The task in this exercise is to find the pressure that brings the mean nearest-neighbour distance of LiTa2AgS6 (Cmmm) to 2.442 Å, to within 0.002 Å, using PBEsol as implemented in VASP. Calculations are available only at the following settings: 0, 1.5, 3, 4.5 and 6 GPa.

To start, we try 4.5 GPa, which gives 2.432 Å. So far the result is too low. We know that pressure usually brings the atoms closer together. Following that, the next run uses 1.5 GPa and yields 2.452 Å. Drawing a straight line through the last two points gives an estimate of about 3.0 GPa. We run the nearest setting, 3 GPa, and get 2.442 Å. Here the result meets the target within the tolerance, and the search is complete after three runs.

For reference, all runs from this exercise are collected here in the order they were carried out.

| pressure (GPa) | mean nearest-neighbour distance (Å) |
|---|---|
| 4.5 | 2.432 |
| 1.5 | 2.452 |
| 3 | 2.442 |